Using GPAW 26.7.0 and PBE, we sought the pressure at which the density of GePb3 (P-4m2) comes to 8.22 g/cm³, with a tolerance of 0.03 g/cm³. The calculations are limited to 0, 1, 2 and 3 GPa.

A first calculation at 1 GPa yields 7.79 g/cm³.

The value so far is too low. Since pressure raises the density, the next setting is 3 GPa, which gives 8.20 g/cm³.

With 8.20 g/cm³ at 3 GPa, the target of 8.22 g/cm³ is met after two runs.